Problem: from 12 crystals that contain cobalt, find a crystal with a mean nearest-neighbour distance of 2.267 Å (tolerance 0.020 Å). The mean nearest-neighbour distance is computed with HSE06 in the unnamed plane-wave code for one candidate at a time. The following table gives the known mean atomic mass of every candidate.

| candidate | structure | mean atomic mass (u) |
|---|---|---|
| Al6Co2RhRu3 | Cmmm | 57.16 |
| VCo2Si2 | I4/mmm | 45.00 |
| CoNiS2 | R-3m | 45.44 |
| TiAlCo2 | P4/mmm | 48.18 |
| Sc3CoCu2 | P-3m1 | 53.48 |
| CoPd3Si8 | Pm-3m | 50.24 |
| AlCo2Si2 | P-3m1 | 40.20 |
| Al4Co2AgRu | I4/mmm | 54.34 |
| Al3CoNiCu | Amm2 | 43.69 |
| HfCo | CsCl type | 118.71 |
| CoPtH6 | R-3 | 32.51 |
| CoMo2 | I4/mcm | 83.61 |

Earlier results for crystals that contain cobalt show that those with a higher mean atomic mass mostly have a larger mean nearest-neighbour distance. This guides the choice of candidates. We start with CoPtH6, which gives 1.655 Å. The last value is too low. Choosing a higher mean atomic mass leads to CoMo2, with a mean atomic mass of 83.61 u, which gives 2.473 Å. The result is above the target. The next candidate should have a lower mean atomic mass, and Al6Co2RhRu3 (mean atomic mass 57.16 u) gives 2.514 Å. The result for Al6Co2RhRu3 does not follow the rule of thumb, since it is further from the target. The mean atomic mass is only part of the picture, and the search goes on. A candidate with a lower mean atomic mass should bring the value down. The next one is AlCo2Si2, whose mean atomic mass is 40.20 u, and it gives 2.260 Å. Its result lies within the tolerance, so this is the crystal that was looked for.